# Selecting one of the crystals that contain lithium by its bulk modulus

Calculations with MACE-MPA-0 in MACE 0.3.16 are run on 12 crystals that contain lithium, one after the other, until one has a bulk modulus of 40.51 GPa within 3.00 GPa.

The mean nearest-neighbour distance of each candidate is known from earlier calculations:

```
candidate,mean nearest-neighbour distance (Å)
Li4MgCdO4 (C2/m),1.998
Li2VOsO6 (R3),1.928
Li6PbO5 (I4mm),1.987
Li2Se (antifluorite),2.620
Li4HgRh2Pb (R3m),2.709
Li2Te (antifluorite),2.821
Li3Al2GaO6 (P31m),1.800
CaLi2Si (Pm-3m),2.731
Li2MnSnS4 (I-42m),2.424
LiAuTe4 (P2/c),2.735
NaLiNbSbS6 (R3),2.493
CaLi2SiO4 (P3_121),1.819
```

The choice is guided by earlier results for crystals that contain lithium. In these, the bulk modulus is mostly lower where the mean nearest-neighbour distance is larger.

First candidate: Li4MgCdO4. Result: 75.85 GPa. The value is above the target, so we pick a larger mean nearest-neighbour distance. Li2MnSnS4 has 2.424 Å and gives 40.75 GPa. This crystal is the one that was looked for.